## Finding the biaxial strain in the (001) plane that gives Mo2Se3S (Pmn2_1) a chosen band gap

For Mo2Se3S (Pmn2_1), the band gap depends on the biaxial strain in the (001) plane. The search seeks a band gap of 1.385 eV, within 0.006 eV. The calculations use VASP 6.6.1 with HSE06. The crystal structures had been relaxed with r2SCAN+D3(BJ) before these calculations. Calculations are available only at -2.4, -1.6, -0.8 and 0 %.

The search starts at 0 %. This gives 1.339 eV.

A result that is too low at an extreme setting leaves settings on one side only. The search therefore continued with −0.8 %. This run gave 1.384 eV. This is close enough to the target. The search took two runs in all.